This search looks for the biaxial strain in the (110) plane that gives TlCuSe2 (I-42d) a mean nearest-neighbour distance of 2.4479 Å ± 0.0010 Å. The runs are made with PBEsol in GPAW 26.7.0. Results can be obtained at -2.25, -1.5, -0.75 and 0 % only.

The search starts at 0 %. The result is 2.4684 Å. So far the value is too high. It is known that stretching a crystal usually moves its atoms apart. This points to -1.5 % as the next setting. The result is 2.4542 Å.

Joined by a straight line, the last two runs reach the target at about -2.17 %. So the next run is at -2.25 %, the nearest setting available. It gives 2.4476 Å. This matches the target of 2.4479 Å within the tolerance. The search stops here.